Which of the 15 films with (010) faces has an ionisation energy of 7.022 eV? A result within 0.200 eV is accepted, and the ionisation energy is obtained for each candidate separately from PBE calculations in VASP 6.6.1.

Earlier calculations give the mean nearest-neighbour distance of the candidates, which is tabulated below.

| candidate | crystal structure | film | mean nearest-neighbour distance (Å) |
|---|---|---|---|
| Sr2Si(010) | Pnma | 10.3 Å | 3.115 |
| LiCoF4(010) | P2_1/c | 9.6 Å | 1.880 |
| Lu2YSc3In3N9(010) | – | 7 Å, Lu at the surface | 2.281 |
| Pb6Se5S(010) | C2/m | 19.7 Å | 2.967 |
| YTaO4(010) | C2/c | 16.6 Å | 1.958 |
| Ag2Te(010) | P2_1/c | 6.8 Å | 2.759 |
| HfSnO4(010) | Cmmm | 10.4 Å | 2.035 |
| HfSn3O8(010) | Cmmm | 6.9 Å | 2.020 |
| Zn3TeSeS(010) | Cm | 8.2 Å | 2.390 |
| Mg3ZnO4(010) | C2/m | 6.0 Å | 2.005 |
| Zn2Cd3TeSe4(010) | Cm | 6.5 Å | 2.545 |
| Si2GeN4(010) | P2_1/m | 6.0 Å | 1.698 |
| Mg3CdO4(010) | Cm | 6.7 Å | 1.961 |
| HfO2(010) | P2_1/c | 10.4 Å | 2.032 |
| Al2InSb3(010) | Imm2 | 13.5 Å | 2.716 |

Earlier results for films with (010) faces show that those with a larger mean nearest-neighbour distance mostly have a lower ionisation energy. This is used to guide the choice of the next candidate.

For Mg3ZnO4(010), taken first, the ionisation energy comes out as 4.837 eV. Since the result falls short of the target, the next candidate should have a smaller mean nearest-neighbour distance. LiCoF4(010) is chosen (1.880 Å), and 7.953 eV is obtained. Drawing a straight line through the two most recent results places the target near a mean nearest-neighbour distance of 1.917 Å. The candidate closest to this is YTaO4(010) (1.958 Å), which yields 7.076 eV. The search is concluded here, as this crystal gives the required value.